Among 9 crystals that contain mercury, the one with a band gap of 0.59 eV, within 0.03 eV, is sought. The band gap is calculated with PBEsol in GPAW 26.7.0 for one candidate at a time. The following table lists the mean nearest-neighbour distance of every candidate, as known from earlier calculations.

```
candidate	structure	mean nearest-neighbour distance (Å)
MgZnHg2S4	Pmm2	2.44
HgTe	zinc blende	2.82
Zn3HgTe4	Cm	2.65
HgSe	rock salt	2.84
Y4CdHg3	Im-3m	3.18
ZnHgSiS4	I-4	2.23
In2HgS4	spinel	2.56
Zn3HgSe4	P-43m	2.47
LiMgHg	half-Heusler	2.73
```

Among crystals that contain mercury, earlier results show that the band gap is mostly smaller where the mean nearest-neighbour distance is larger. The candidates are chosen with this in mind.

As the first candidate, In2HgS4 is calculated, and its band gap comes out as 0.51 eV. A smaller mean nearest-neighbour distance is sought in the next candidate because the last result lies below the target. This leads to Zn3HgSe4, with 2.47 Å, which gives 0.60 eV. Since 0.60 eV, obtained for Zn3HgSe4, is within the accepted tolerance, Zn3HgSe4 is taken as the result of the search.